In this example we ask which of 14 crystals of space group P4/mmm has a volume per atom of 21.052 Å³, within 0.900 Å³. The volume per atom is calculated for one candidate at a time, using PET-MAD-S 1.6 in UPET. We already know the mean atomic mass of all candidates. It is listed below.

```
candidate,mean atomic mass (u)
ScHfN2,62.87
Na2TiMoO6,28.58
Lu6ZnSnC2,125.79
Pb4Te2SeS,149.38
ZrHf2Pb3O9,80.92
CdPbH4,53.94
NbAlPb2O6,63.03
BaTi2PbO6,53.63
CdSn3Te4,122.37
VZn6Mo,67.40
CsRbCl2,72.32
Al2SbAs,62.66
Ga2Pt,111.51
Cs2CuBiBr6,101.78
```

To choose among the candidates, we can draw on earlier results for crystals of space group P4/mmm. In these, crystals with a higher mean atomic mass mostly have a larger volume per atom.

A first calculation is made for Ga2Pt. The result is 16.848 Å³. Since the value is too low, the next candidate should have a higher mean atomic mass. We take Lu6ZnSnC2 (125.79 u) and find 20.739 Å³. With this result we have found the crystal we were looking for, and no further candidates need to be examined.